We look among 13 films that contain tellurium for an ionisation energy of 4.9 eV within 0.1 eV, calculating one candidate after another with HSE06@PBE in GPAW. The geometries come from an earlier relaxation with PBE. From earlier calculations, the candidates have the following band gaps.

```
candidate,crystal structure,film,band gap (eV)
Ge5Te4S(010),Cm,4.2 Å,1.2
BeTe(11-20),wurtzite,4.0 Å,3.7
ZnCdTe2(11-20),R3m,4.5 Å,2.8
CsLiTeO4(100),I-4,9.1 Å,4.5
Pb3Te2Se(11-20),P-3m1,9.1 Å,1.4
Zn3Te2S(010),Cm,6.3 Å,2.4
BeCdHgTe3(11-20),P3m1,6.7 Å,2.0
Cd3Te2Se(11-20),P3m1,9.2 Å,1.9
GeSnTeSe(11-20),R3m,6.4 Å,0.9
Ge2TeS(010),Cm,8.1 Å,1.5
MgZnCdTe3(11-20),P3m1,9.1 Å,2.5
KNaTe(001),Pnma,9.4 Å,2.5
BaTe(110),rock salt,22.6 Å,2.0
```

Among films that contain tellurium, a larger band gap has mostly gone with a higher ionisation energy in earlier results, and the choice follows this. For Cd3Te2Se(11-20), tried first, the ionisation energy comes out at 5.9 eV. To come down, the search turns to a smaller band gap: GeSnTeSe(11-20) (band gap 0.9 eV) yields 5.0 eV. This matches 4.9 eV within the tolerance, so this crystal is the one looked for.